Using VASP with PBEsol, we search for the pressure that brings the density of Ti9Nb (P-6m2) to 5.58 g/cm³ within 0.04 g/cm³. No setting other than 0, 5, 10 and 20 GPa can be sampled.

A first calculation at 20 GPa returns 5.90 g/cm³.

The value obtained so far is too high. It is known that pressure raises the density, so the search moves to 10 GPa and obtains 5.57 g/cm³.

No further adjustment is required, as this result meets the tolerance.